Search among 14 crystals that contain vanadium for a formation energy of −0.98 eV/atom, within 0.04 eV/atom. Each candidate is calculated separately with rev-vdW-DF2, using CP2K.

The table gives the mean nearest-neighbour distance of the candidates, taken from earlier calculations.

| candidate | structure | mean nearest-neighbour distance (Å) |
|---|---|---|
| Ta2VC3 | P-3m1 | 2.1706 |
| V2W2SeS7 | Pm | 2.3872 |
| TaNbVSi6 | P2 | 2.5344 |
| TaVN2 | P-6 | 2.0069 |
| TiTaVB3 | Imm2 | 2.1983 |
| NbV4Si3 | I4/mcm | 2.4583 |
| VMoC | P3m1 | 2.0580 |
| TiV4Si3 | I4/mcm | 2.4620 |
| Ti3VW2N6 | Amm2 | 2.1056 |
| TiTaVGe3 | Imm2 | 2.5527 |
| NbVWSi6 | Fmm2 | 2.6098 |
| V2ReWS8 | Pmm2 | 2.3660 |
| Ba2VSbN4 | P4mm | 2.1885 |
| Ti3Ta2VN6 | Amm2 | 2.1200 |

Among crystals that contain vanadium, a larger mean nearest-neighbour distance has mostly gone with a higher formation energy in earlier results. The search uses this as a guide. The first candidate is NbVWSi6. Its formation energy comes out at −0.31 eV/atom. The last result is too high, so the next candidate has a smaller mean nearest-neighbour distance: V2ReWS8, with 2.3660 Å. It gives −1.01 eV/atom. This is the crystal that was looked for. The search took two runs.